### Finding the strain along [1-100] under uniaxial stress that gives HfSeS (R3m) a desired transverse strain

To find out which strain along [1-100] under uniaxial stress gives HfSeS (R3m) a transverse strain of −0.539 %, within 0.060 %, we carry out a series of r2SCAN+D3(BJ) calculations in VASP 6.6.1. Calculations are available only at the following settings: -2.4, -1.2, +1.2 and +2.4 %.

At −1.2 %, the first run gives 0.284 %. With the result too high, we can rely on a simple physical fact: a crystal that is stretched in one direction usually shrinks across it. The setting that this suggests next is +1.2 %, and it gives −0.278 %. Drawing a straight line through the two most recent results, the target lies at roughly +2.3 %. At the nearest setting, +2.4 %, the result is −0.551 %. That is close enough to the target of −0.539 %, and the search stops.

The table below lists every run described above, in the order in which it was carried out.

```
strain (%)  transverse strain (%)
−1.2                        0.284
1.2                        −0.278
2.4                        −0.551
```